### Screening crystals of four elements by minimum direct gap

This search looks for a crystal among 9 crystals of four elements whose minimum direct gap comes to 4.79 eV, to within 0.20 eV. Each is calculated in turn with r2SCAN+D4 in VASP. Before this step, each structure was relaxed with r2SCAN.

Known mean atomic mass for each candidate:

| candidate | mean atomic mass (u) |
|---|---|
| AlGaInN3 (P2_1) | 42.26 |
| Ga4SbAsP2 (Amm2) | 67.19 |
| AlInCu2O4 (P2/m) | 41.61 |
| BaMgC2O6 (R-3m) | 28.17 |
| Al4GaB3As8 (Cm) | 50.59 |
| RbKCa2F6 (Fm-3m) | 31.87 |
| Mg3Zn2CdO6 (P3m1) | 34.34 |
| GaB2SbP2 (P3m1) | 45.84 |
| InGaZnO4 (R3m) | 44.85 |

The choice follows a trend seen before in crystals of four elements. A higher mean atomic mass there mostly means a smaller minimum direct gap.

Starting point Mg3Zn2CdO6, result 1.42 eV.

The result is below target, so BaMgC2O6, with a lower mean atomic mass of 28.17 u, is next. It gives 4.81 eV.

Match found after two runs: this is the crystal that was sought.